Here the question is which of 9 crystals of space group Pa-3 gives a band gap of 5.73 eV. A deviation of 0.07 eV is allowed. The band gap is calculated candidate by candidate, using rSCAN in VASP 6.6.1. The table below shows the volume per atom for each candidate. These values come from earlier calculations.

```
candidate  volume per atom (Å³)
PtP2                       15.6
CdTe2                      31.5
CdS2                       21.3
PdP2                       15.7
CdO2                       12.6
SiSb2                      25.1
CdSe2                      24.9
SiN2                        7.3
HfTe2                      29.8
```

The choice is guided by earlier results. In crystals of space group Pa-3, the volume per atom and the band gap mostly move in opposite directions. A larger volume per atom points to a smaller band gap.

The search begins with CdTe2. The band gap is 0.69 eV. The value falls short. So the search moves to a smaller volume per atom. Next is SiN2, with 7.3 Å³. It yields 5.76 eV. The value lies within the tolerance. The crystal we wanted has been found.